### Determination of the biaxial strain in the (001) plane at which Fe2Ni3Pd3 (Pm) attains a prescribed strain normal to the plane

The aim is to identify the biaxial strain in the (001) plane for which the strain normal to the plane of Fe2Ni3Pd3 (Pm) equals 1.19 % to within 0.10 %. This is addressed by calculations with UPET at the PET-OMat-S level. Only the settings -1.5, -0.75, +0.75 and +1.5 % could be sampled in the runs.

The search is started at -0.75 %, which yields 0.56 %. It is known that a crystal that is stretched in a plane usually gets thinner across it. With the value so far too low, -1.5 % was therefore calculated next, giving 1.19 %. Since the deviation from 1.19 % is within the tolerance, this setting was accepted and the search was terminated after two runs.